## Finding the biaxial strain in the (001) plane that gives GeSnO4 (Pnc2) a target mean nearest-neighbour distance

This workflow looks for the biaxial strain in the (001) plane that brings the mean nearest-neighbour distance of GeSnO4 (Pnc2) to 1.9154 Å, with a tolerance of 0.0030 Å. The calculations use PBEsol in VASP. Calculations are possible at -3, -1.5, 0, +1.5 and +3 %. Settings in between these values are not covered.

The first run, at 0 %, gives 1.8983 Å. So far the value is too low. It is known that stretching a crystal usually moves its atoms apart, and this points to +3 % as the next setting. The run there returns 1.9317 Å. A linear estimate from the last two results places the target near +1.5 %. The next run is therefore at +1.5 %, the closest setting available, and it gives 1.9143 Å. This value matches 1.9154 Å within the tolerance, which ends the search.